This brief records a search for the biaxial strain in the plane normal to [001] that brings the pressure of BeTe (rock salt) to -2.9 GPa, to within 0.3 GPa, using PBEsol as implemented in the unnamed code. The admissible settings are limited to -2.2, -0.6, -0.35 and +3.76 %.

The search begins at -0.35 %, which gives 0.4 GPa.

At this stage the result is too high. It is known that stretching a crystal lowers the pressure in it. The search therefore moves to +3.76 %, where the value is -2.8 GPa.

The value is sufficiently close to the target of -2.9 GPa, and the search is complete after two runs.